PET-MAD-S 1.6 calculations in UPET locate the share of P replaced by Sb that gives Na3P (I4/mmm) a lattice parameter c of 7.429 Å, within 0.030 Å. We can run calculations only at 0, 33.3, 66.7 and 100 %.

A first calculation at 33.3 % returns 7.081 Å. The value falls short of the target. A single run gives no direction, so we try 0 % next and get 6.896 Å. A linear estimate from the last two results points to roughly 96 %, so the next run goes to 100 %, the closest available setting, and returns 7.443 Å. The target is met at 100 %, where the value is 7.443 Å. The search uses three runs.